# Searching crystals of four elements for a target volume per atom

Using SIESTA 5.4.2 at the PBE level, we looked for a crystal among 10 crystals of four elements whose volume per atom is 50.1 Å³, within 0.2 Å³, one calculation at a time. The candidates with their known mean atomic mass:

```
candidate   structure  mean atomic mass (u)
TaNbP2O8         Immm                    39
TaAl2SbO8          Cm                    40
ZrTiCo4Si4       C2/m                    49
BaSnAsI          Pmm2                   114
Al2GaInO6          R3                    33
Si5Ge2SnC4       P3m1                    38
NiPd2RuGe2     P4/nmm                    86
Ti3VSi2Ge2         Pm                    49
MgZnGe2O6          Cm                    33
Ba3ZrNb2O9       Cmmm                    56
```

Going by earlier results for crystals of four elements, candidates with a higher mean atomic mass should mostly have a larger volume per atom, so the choice is made on that basis. The first candidate is Al2GaInO6, with a volume per atom of 10.1 Å³. The result is below the target, so we moved to BaSnAsI, whose mean atomic mass is higher at 114 u. It gives 50.1 Å³. BaSnAsI meets the target with 50.1 Å³, after two runs.